# Crystals that contain sulfur selected by band gap

Among 11 crystals that contain sulfur, one with a band gap of 1.259 eV within 0.020 eV is sought. Candidates are calculated one after another using G0W0@PBEsol in VASP 6.6.1. A relaxation with rev-vdW-DF2 preceded these calculations and supplied the crystal structures.

Already known for all candidates is the mean atomic mass, shown in the table below.

```
candidate	mean atomic mass (u)
PtSnS4 (P3m1)	74
SnPbSeS (Pm)	109
Ge4TeSe2S (Pm)	76
Ge3SnS4 (Pm)	58
WMo3Te4S4 (Pm)	93
WMo3Te6S2 (Pm)	108
CrWSe2S2 (P3m1)	76
WMoS4 (P-6m2)	68
GeS (Pnma)	52
SnS (Pnma)	75
Ge4TeSeS2 (Pm)	70
```

In earlier work on crystals that contain sulfur, crystals with a higher mean atomic mass were mostly found to have a smaller band gap. The search uses this tendency to select candidates. The search begins with GeS, whose band gap comes out as 1.392 eV. As the result exceeds the target, the next candidate has a higher mean atomic mass. This is Ge3SnS4, at 58 u, which gives 1.245 eV. The result matches the target of 1.259 eV within the tolerance, so this is the crystal that was looked for.